**Looking for the share of Sn replaced by Pb that gives SnF3 (Fm-3m) the wanted density**

Task: tune the share of Sn replaced by Pb until SnF3 (Fm-3m) has a density of 3.5 g/cm³, within 0.1 g/cm³. All runs are PET-MAD-S 1.6 in UPET 0.3.1. The available settings are limited to 0, 25, 75 and 100 %, and the answer must be sought among these.

First run at 75 %: 4.5 g/cm³.

That is too high, and one run doesn't show which way to go, so we tried 25 % next. It gives 3.8 g/cm³.

A straight line through the last two runs hits the target at about 4 %. The nearest available setting is 0 %, which gives 3.5 g/cm³.

This falls within the tolerance of the target, and the search ends after three runs.